**Finding a crystal of a chosen longitudinal speed of sound among crystals of space group P4/mmm**

The 14 candidates are crystals of space group P4/mmm, and the aim is a longitudinal speed of sound of 5.16 km/s within 0.06 km/s. Calculations use MACE-MPA-0 in MACE 0.3.16, one candidate per run.

The candidates and their mean nearest-neighbour distance, taken from earlier calculations:

```
candidate,mean nearest-neighbour distance (Å)
Co4Ni5Mo3,2.52
Mg2ZrHfO6,2.17
TaAlIr2,2.66
ScRuBi2O6,2.16
Ta5CoMo4,2.76
Hf5CrN6,2.18
FeCoNi2,2.49
SrCaHf2O6,2.23
HfTiPb2O6,2.16
Ba2NbFeO6,2.18
CdSnS2,2.83
HfTaSi2,2.61
Sr2NbPbO6,2.24
Hf3NbO8,2.18
```

Earlier results for crystals of space group P4/mmm show that those with a larger mean nearest-neighbour distance mostly have a lower longitudinal speed of sound. This was used to guide the choice. ScRuBi2O6 is calculated first. Its longitudinal speed of sound comes out as 5.30 km/s. The value lies above the target. A larger mean nearest-neighbour distance is therefore sought, and Hf5CrN6, at 2.18 Å, gives 5.77 km/s. Against the rule of thumb, Hf5CrN6 moved the result away from the target. Clearly the mean nearest-neighbour distance is not the only factor, and the search goes on. Since the last value exceeds the target, a candidate with a larger mean nearest-neighbour distance is chosen. Sr2NbPbO6 (2.24 Å) gives 5.47 km/s. Since the last value exceeds the target, a candidate with a larger mean nearest-neighbour distance is chosen. FeCoNi2 (2.49 Å) gives 6.19 km/s. Contrary to the rule of thumb, the value for FeCoNi2 lies further from the target. Evidently more than the mean nearest-neighbour distance matters. The search proceeds. To bring the result down, CdSnS2 is calculated next, with a larger mean nearest-neighbour distance of 2.83 Å. It gives 3.97 km/s. Linear estimate: a mean nearest-neighbour distance of about 2.65 Å. Nearest remaining candidate: TaAlIr2, at 2.66 Å. Result: 5.15 km/s. The crystal sought has been found.